Looking for a crystal with a chosen effective electron mass among crystals of space group I-42d

My aim was to find a crystal among 11 crystals of space group I-42d with an effective electron mass of 0.37 mₑ, allowing a deviation of 0.01 mₑ. Each candidate was calculated separately with LDA in CP2K 2026.2. From earlier calculations, I already knew the band gap of each candidate. These values are listed here:

<table>
<tr><th>candidate</th><th>band gap (eV)</th></tr>
<tr><td>Al2GeSe</td><td>1.159</td></tr>
<tr><td>AgGaS2</td><td>0.812</td></tr>
<tr><td>MgSiAs2</td><td>1.400</td></tr>
<tr><td>AlAgSe2</td><td>1.050</td></tr>
<tr><td>MgGeN2</td><td>2.995</td></tr>
<tr><td>CdSiAs2</td><td>0.652</td></tr>
<tr><td>ZnSiAs2</td><td>1.093</td></tr>
<tr><td>Mg2SO</td><td>0.883</td></tr>
<tr><td>Si2GeC</td><td>0.467</td></tr>
<tr><td>GeSn2N4</td><td>0.971</td></tr>
<tr><td>ScInN2</td><td>1.958</td></tr>
</table>

My choice was guided by a trend in earlier results for crystals of space group I-42d: those with a larger band gap mostly also have a larger effective electron mass.

1. I started with AlAgSe2, which gave 0.12 mₑ.
2. To bring the result up, I went to ScInN2, which has a larger band gap (1.958 eV). Its result was 0.49 mₑ.
3. A linear estimate from the last two results pointed to a band gap of about 1.664 eV. I picked MgSiAs2, with 1.400 eV, as the closest remaining crystal and obtained 0.33 mₑ.

In the end, the search gave no crystal in the range I needed. My results and the search rule placed the wanted band gap between 1.400 eV and 1.958 eV, and none of the candidates still open to me has a value there. The nearest result I obtained belongs to MgSiAs2, with 0.33 mₑ.